# Crystals of space group P4/mbm: selection of a crystal with a given volume per atom

For 12 crystals of space group P4/mbm, the task is to find one whose volume per atom equals 40.72 Å³ within 0.90 Å³, by calculating the volume per atom of single candidates in VASP with PBE.

The candidates and their previously known mean atomic masses are as follows.

```
candidate	mean atomic mass (u)
InC2	46.3
B2Bi	76.9
Zr2Cl	72.6
Bi	209.0
Nb2SiO2	49.2
Ba3O2	88.8
BBr3	62.6
Si2As	43.7
TaI3	140.4
Na4AlO	22.5
La2O	97.9
Si2Sb	59.3
```

Among crystals of space group P4/mbm, a higher mean atomic mass has mostly been found together with a larger volume per atom in earlier results, and the search is guided accordingly. Zr2Cl was calculated first and yielded 26.33 Å³. To bring the value up, the next pick had a higher mean atomic mass. It was TaI3, whose mean atomic mass was 140.4 u, and the result was 40.68 Å³. The result lies within the tolerance, and the crystal is taken as the one that was looked for.